The aim is to find the pressure at which PtS2 (CdI2 type) has a volume per atom of 16.96 Å³ to within 0.06 Å³, using PBE+D3(BJ) in the unnamed plane-wave code. Only -1, 0, 0.3, 0.7, 1.5, 3, 5, 7.5 and 10 GPa can be used as settings for the runs.

Starting at 0 GPa, we obtain 17.26 Å³.
Because pressure lowers the volume per atom, a result that is too high calls for a move towards 3 GPa. That run gives 16.35 Å³.
A straight line through the last two runs reaches the target at about 0.99 GPa. The nearest available setting is 0.7 GPa, which gives 16.99 Å³.
That meets the tolerance, and the search finishes after three runs.